## Finding the pressure at which CaF2 (fluorite) reaches a target lattice parameter a

We look for the pressure at which CaF2 (fluorite) has a lattice parameter a of 5.286 Å. A difference of 0.010 Å is allowed. The runs use PET-MAD-S 1.6 in UPET. We can only run the calculation at 0, 5, 10 and 20 GPa. No other settings are available.

At 20 GPa, the first run gives 5.165 Å. The last run gives a value that is too low. The next setting follows from the fact that pressure usually shortens the lattice parameters. It is 5 GPa, and it gives 5.357 Å.

The linear estimate from the last two runs is about 10.5 GPa. The closest setting we can use is 10 GPa. There the result is 5.281 Å. It is within the tolerance. So three runs were enough to reach the target.